# ZrSeS (P3m1): the minimum direct gap as a function of the number of layers

This search looks for the number of layers at which the minimum direct gap of ZrSeS (P3m1) equals 1.23 eV, with a tolerance of 0.01 eV. The calculations are done with PBE+D3(BJ) in GPAW 26.7.0. Calculations are available only at 1, 2, 3 and 5 layers.

A first calculation at 2 layers yields 1.19 eV. Since the value is too low and one run cannot indicate the direction, 1 layer is tried next and gives 1.23 eV. The search ends here, after two runs. The result is within the tolerance.